Transverse speed of sound of LiBr (rock salt) as a function of share of Br replaced by I

The share of Br replaced by I at which the transverse speed of sound of LiBr (rock salt) equals 2.16 km/s, to within 0.02 km/s, is found by calculations in MACE with MACE-MPA-0. The set of settings for which results can be obtained is limited to 0, 25, 50, 75 and 100 %.

Starting at 50 % gives 1.89 km/s. Too low. To find the direction, a second run follows at 0 %, with the result 2.16 km/s. The result lies within the tolerance, and the search stops here, after two runs.